We want the pressure at which Ta (bcc) has a lattice parameter a of 3.3333 Å, with a tolerance of 0.0010 Å. Each run is a revPBE calculation in GPAW 26.7.0. Only the following settings can be used in a run: 0, 1.5, 3 and 4.5 GPa.

Starting at 3 GPa, the calculation gives 3.3168 Å.
The next run uses 0 GPa and gives 3.3338 Å. This choice follows from two facts: the value so far is too low, and pressure usually shortens the lattice parameters.
The result meets the target of 3.3333 Å within the tolerance. The search stops here.
If we interpolate between the runs, the setting for exactly 3.3333 Å is about 0.09 GPa.